Finding the pressure that gives Ba2SrHf3O9 (P4/mmm) the density I want

The aim is to locate the pressure for which the density of Ba2SrHf3O9 (P4/mmm) comes to 8.162 g/cm³ within 0.010 g/cm³, using CHGNet 0.3.0 in the chgnet package. Keep in mind that the available settings are limited to 0, 1.5, 3, 4.5 and 6 GPa.

At 1.5 GPa, the first result is 7.942 g/cm³. The value so far is too low, and since pressure raises the density, the next setting to try is 4.5 GPa, which gives 8.088 g/cm³.

Drawing a straight line through the two most recent points puts the target near 6.0 GPa, so the next run is at 6 GPa, the closest setting available, and it yields 8.157 g/cm³. This is close enough to the target of 8.162 g/cm³, and the search ends after three runs.